At which biaxial strain in the (100) plane does the strain normal to the plane of TeO2 (P4_12_12) come to 1.5 %, within 0.3 %? I answered this with calculations using PBEsol in VASP 6.6.1. Only -3, -1.5, +1.5 and +3 % can be used as settings.

A first run at -3 % results in 3.2 %. The value so far is too high. Since a crystal that is stretched in a plane usually gets thinner across it, I moved to +1.5 %, which gave -1.6 %. A linear estimate from the last two points gives about -1.4 %, so I chose the nearest available setting, -1.5 %. This yields 1.6 %. The value is within the tolerance, so the search was complete after three runs.

The following table gives the complete sequence of runs described above.

\begin{tabular}{lr}
\hline
strain (\%) & normal strain (\%) \\
\hline
-3 & 3.2 \\
1.5 & -1.6 \\
-1.5 & 1.6 \\
\hline
\end{tabular}